Films that contain gallium: a search on ionisation energy

We look for a crystal among 14 films that contain gallium with an ionisation energy of 4.38 eV. A deviation of up to 0.04 eV is accepted. Each candidate is calculated separately with Quantum ESPRESSO at the PBEsol level. The band gap of every candidate is already known from earlier calculations. Here they are.

| candidate | crystal structure | film | band gap (eV) |
|---|---|---|---|
| Ga2InN3(100) | Cmc2_1 | 14.9 Å | 1.16 |
| AlGaInP3(11-20) | P3m1 | 4.0 Å | 1.91 |
| GaIn4As3P2(11-20) | R3m | 4.2 Å | 1.61 |
| Ga6As5P(010) | Cm | 17.9 Å | 0.80 |
| Ga2In2SbAs3(010) | Cm | 4.2 Å | 1.42 |
| GaAlP2(11-20) | P3m1 | 11.5 Å | 1.43 |
| GaAlN2(110) | P4/mmm | 18.6 Å | 0.76 |
| AlGaS3(010) | Cm | 7.2 Å | 1.39 |
| Ga2In3P5(100) | C2 | 9.0 Å | 1.04 |
| Ga2In2As3P(010) | Cm | 10.3 Å | 0.78 |
| Ga4InP5(010) | Cm | 3.9 Å | 1.77 |
| GaInAsP(11-20) | R3m | 4.1 Å | 1.68 |
| AlGa2P3(11-20) | P3m1 | 7.7 Å | 1.18 |
| GaIn2P3(010) | Imm2 | 12.1 Å | 1.12 |

Among films that contain gallium, a larger band gap mostly goes with a higher ionisation energy. This comes from earlier results. It helps us pick the next candidate.

First up is Ga2In3P5(100), with an ionisation energy of 4.67 eV. This is too high. So we pick a crystal with a smaller band gap: Ga6As5P(010), at 0.80 eV. It gives 4.93 eV. The result for Ga6As5P(010) does not follow the trend. The band gap is not the only thing that counts. Since the value is too high, we look for a smaller band gap. GaAlN2(110) has 0.76 eV. It gives 4.40 eV. This crystal meets the target of 4.38 eV within the tolerance. We stop here, after three runs.